Calculations with PBE in the unnamed code are used to determine the share of Ta replaced by Bi at which the distance to the site's neighbours of Ta2NbN3 (P-6) equals 2.034 Å, within 0.020 Å. Calculations are available only at the following settings: 0, 8.33, 16.67 and 25 %.

Starting at 25 %, the calculation returns 2.419 Å. The first run used the extreme setting at one end of the available range, and its value was already too high. Only settings on one side of it could therefore bring the value down, and the next run used 16.67 %, which gave 2.329 Å. Not far enough yet, though in the right direction. At 8.33 %, further along, the result is 2.288 Å. The last step went in the right direction but not far enough. The next run, further on at 0 %, gives 2.044 Å. This lies within the tolerance of the target value, and the search ends here.